The target is a bulk modulus of 75.48 GPa, within 6.00 GPa. The candidates are 15 crystals that contain lead. Each is calculated in turn with PET-OMat-S in UPET.

Earlier calculations give the volume per atom of each candidate. The table lists these values.

```json
[
  {"candidate": "Si3Ge8SnPb2", "structure": "Cm", "volume per atom (Å³)": 26.1},
  {"candidate": "Mg3Sn2PbSe3S3", "structure": "Cm", "volume per atom (Å³)": 23.4},
  {"candidate": "Si2PbN4", "structure": "P2_1/m", "volume per atom (Å³)": 13.2},
  {"candidate": "InFe2Pb", "structure": "Imm2", "volume per atom (Å³)": 18.9},
  {"candidate": "Si2PbN4", "structure": "I-42d", "volume per atom (Å³)": 12.1},
  {"candidate": "LaNi3Pb2", "structure": "P6/mmm", "volume per atom (Å³)": 20.0},
  {"candidate": "Sn2Pb2Te3Se", "structure": "I4/mmm", "volume per atom (Å³)": 33.1},
  {"candidate": "Ge6SnPbTe8", "structure": "Cm", "volume per atom (Å³)": 30.0},
  {"candidate": "TaRuPb2O6", "structure": "Fm-3m", "volume per atom (Å³)": 13.1},
  {"candidate": "Pb6TeSe5", "structure": "P-6m2", "volume per atom (Å³)": 38.1},
  {"candidate": "PtPb", "structure": "NiAs type", "volume per atom (Å³)": 23.2},
  {"candidate": "Ni2HgPb", "structure": "P-6m2", "volume per atom (Å³)": 18.4},
  {"candidate": "La12Mg2InPb", "structure": "P1", "volume per atom (Å³)": 34.1},
  {"candidate": "Nb6SnPb", "structure": "Pm-3", "volume per atom (Å³)": 19.2},
  {"candidate": "Cs4SnPb3I12", "structure": "Pm", "volume per atom (Å³)": 48.2}
]
```

We limit the rule to crystals that contain lead. For these, earlier results show that a larger volume per atom mostly means a lower bulk modulus. The next candidate is chosen accordingly.

First candidate: Ni2HgPb, with a bulk modulus of 93.29 GPa.

The value is too high. We choose PtPb, whose volume per atom is larger, at 23.2 Å³. It returns 79.01 GPa.

That is the crystal we wanted. The search took two runs.